Target band gap of HfSnS4 (P3m1) and the corresponding share of S replaced by Se

Calculations with r2SCAN+D3(BJ)-ATM in the unnamed plane-wave code were used to find the share of S replaced by Se at which HfSnS4 (P3m1) attains a band gap of 0.82 eV, within 0.03 eV. The structures used had been relaxed beforehand with PBE+D3(BJ). No settings other than 0, 37.5, 50, 87.5 and 100 % can be used in the calculations.

The calculation at 50 %, the first of the series, gave 0.93 eV. The result exceeds the target. Since one run cannot indicate the direction, a further run was made at 0 %, which yielded 1.36 eV.

As the value moved away from the target, the next run was placed at 100 %, on the other side. It gave 0.73 eV. A straight line through the last two runs reaches the target at about 86 %. The nearest available setting, 87.5 %, gave 0.83 eV. As this falls within the tolerance, no further settings were examined.

In the following table, each run is listed in the order of its execution.

| share replaced (%) | band gap (eV) |
|---|---|
| 50 | 0.93 |
| 0 | 1.36 |
| 100 | 0.73 |
| 87.5 | 0.83 |